### Searching crystals that contain aluminium for a target elastic constant C12

We want a crystal with an elastic constant C12 of 26.08 GPa, give or take 4.00 GPa, from a set of 10 crystals that contain aluminium. Each candidate gets its own PET-MAD-S 1.6+D3(BJ) calculation in UPET.

For reference, the table below gives the formation energy of the candidates, taken from earlier calculations.

```
candidate          formation energy (eV/atom)
YAlN2 (R-3m)                            -1.59
YSc2Al2N5 (R3m)                         -1.81
Al5SbAs3P (R3m)                         -0.51
AlGaInAs3 (P3m1)                        -0.45
Al2AsPSe4S4 (P-4)                       -0.55
AlGa3TlN5 (R3m)                         -0.52
ZnAlInS4 (I-4)                          -1.09
Al3Ga5S8 (P3m1)                         -0.94
Al2SbAs (P-4m2)                         -0.38
AlGa2N3 (P3m1)                          -1.04
```

For crystals that contain aluminium, the formation energy and the elastic constant C12 have mostly moved in opposite directions in earlier results. So we pick candidates with that in mind.

Candidate one is AlGa2N3, which gives 117.69 GPa.

The last result sits above the target. Next comes Al2SbAs, with its higher formation energy of -0.38 eV/atom, and it gives 23.94 GPa.

This crystal meets the target, and we stop.